To find the share of P replaced by As that gives CdSnP2 (I-42d) a lattice parameter c of 11.87 Å within 0.02 Å, I ran r2SCAN calculations in VASP 6.6.1. We can only run the calculations at 0, 25, 50, 75 and 100 %.

At 0 %, the first run gives 11.60 Å. With the first run at the limit of the range giving a value that was too low, every remaining setting lies on one side of it. Next in line was 25 %, which gave 11.70 Å.

Drawing a straight line through the last two results puts the target near 68 %. I ran the nearest setting, 75 %, and got 11.92 Å. The results at 25 % and 75 % bracket the target. At 50 %, between them, the value is 11.83 Å. There is no setting that meets 11.87 Å within the tolerance. The results for the neighbouring settings 50 % and 75 % lie on either side of it, and neither is close enough. 50 % is the closer one, at 11.83 Å. Joining the two results with a straight line gives about 61 % for the target.